Calculations with mBJ in VASP 6.6.1 are used to find the share of Ag replaced by Na at which the band gap of TaAg2SbO6 (R-3) comes to 2.223 eV, within 0.060 eV. All calculations were performed on structures previously relaxed with PBE. For this question, results can be obtained at 0, 25, 50, 75 and 100 % only.

A first run was made at 100 %, giving 3.860 eV. Since the first run, at an extreme setting, gave a value that was too high, the settings on one side only are left. The next run is made with 75 %, giving 2.197 eV. The value is accepted, since it falls within the tolerance of the target. The search ends after two runs. From interpolation between the runs, exactly 2.223 eV is estimated to occur at about 75.4 %.